### Strain along [001] under uniaxial stress as a route to a target band gap in BN (zinc blende)

This search looks for the strain along [001] under uniaxial stress at which the band gap of BN (zinc blende) equals 5.464 eV, to within 0.020 eV. All runs are done with HSE06@PBE in GPAW 26.7.0. Before these calculations, the structures had been relaxed with PBEsol. A run can be set up at 0, +1.2, +2.4 and +3.6 %, but not at any other setting.

The search starts at 0 %. The result is 5.871 eV. The result of the first run, taken at an end of the available settings, is too high. This leaves the settings on one side only. With +2.4 %, the calculation gives 5.600 eV.

A straight line through the last two runs reaches the target at about +3.6 %. The nearest available setting is +3.6 %, which gives 5.468 eV. This is within the tolerance, and the search ends after three runs.